At which strain along [0001] under uniaxial stress does the uniaxial stress of ZrN (NiAs type) reach −5.1 GPa, within 0.5 GPa? This section answers the question with PBEsol calculations in VASP. Calculations are available at -1, -0.5, +0.5 and +1 % and at no other settings.

As a starting point, we take −0.5 %. The result is −2.7 GPa.

To correct a value that is too high, we use the fact that more stretching needs more tensile stress. This leads to −1 %, and the run gives −5.3 GPa.

With this result close enough to −5.1 GPa, the search ends after two runs.